# Target volume per atom for NbMoSeS3 (P3m1): a search over pressure

Here the pressure is varied until the calculated volume per atom of NbMoSeS3 (P3m1) lies within 0.040 Å³ of 18.817 Å³. All runs use rev-vdW-DF2 in CP2K 2026.2. Runs are possible only at the following settings: 0, 0.5, 1, 1.5 and 2 GPa.

A first calculation at 0 GPa yields 19.558 Å³. It is known that pressure lowers the volume per atom. With the value so far too high, the workflow continues on the side this indicates and calculates 0.5 GPa, which yields 19.343 Å³. A straight line through the last two runs reaches the target at about 1.72 GPa. The nearest available setting is 1.5 GPa, which gives 18.979 Å³. From the last two points, a linear estimate places the target at roughly 1.95 GPa. The run at 2 GPa, the closest setting on offer, returns 18.821 Å³. At 2 GPa, the value of 18.821 Å³ satisfies the target, so the search stops here after four runs.